Using PBE in Quantum ESPRESSO, I look for the pressure at which ZrSiO4 (I4_1/amd) reaches a lattice parameter c of 5.97 Å, within 0.01 Å. The settings I can compute are limited to 0, 5, 10 and 20 GPa.

At 0 GPa, the result is 6.03 Å. So far the result is too high. Because pressure usually shortens the lattice parameters, the next run used 10 GPa. It gives 5.97 Å. The value is close enough to 5.97 Å, so I end the search after two runs.